Calculations with LDA in GPAW 26.7.0, one candidate at a time, should find which of 8 crystals that contain gallium has a band gap of 0.81 eV within 0.04 eV. We know the mean nearest-neighbour distance of each candidate from earlier calculations, and the table shows these values.

```
candidate	structure	mean nearest-neighbour distance (Å)
AlGaCo2	Heusler	2.4351
GaCuS2	I-42d	2.2572
ScGaN2	P3m1	1.9852
AlGaIn2N4	P-42m	1.9654
Nb2GaC	P6_3/mmc	2.3095
Ga3BAs4	P-43m	2.2405
Ga3As2P	P6_3mc	2.3949
AlGaSbP	Pmm2	2.4446
```

Earlier results for crystals that contain gallium guide the search. In these crystals, the band gap is mostly smaller when the mean nearest-neighbour distance is larger. Starting with AlGaIn2N4, we find a band gap of 0.95 eV. Too high, so we pick a crystal with a larger mean nearest-neighbour distance, namely ScGaN2 at 1.9852 Å. It yields 2.28 eV. Here the rule of thumb fails: ScGaN2 moves away from the target, which shows that the mean nearest-neighbour distance is only part of the picture. A larger mean nearest-neighbour distance should bring the value down, so we try Ga3As2P (2.3949 Å) and find 0.75 eV. The value falls short, so the search moves to a smaller mean nearest-neighbour distance. GaCuS2, at 2.2572 Å, returns 0.82 eV. With this result, the search has found the crystal it needs.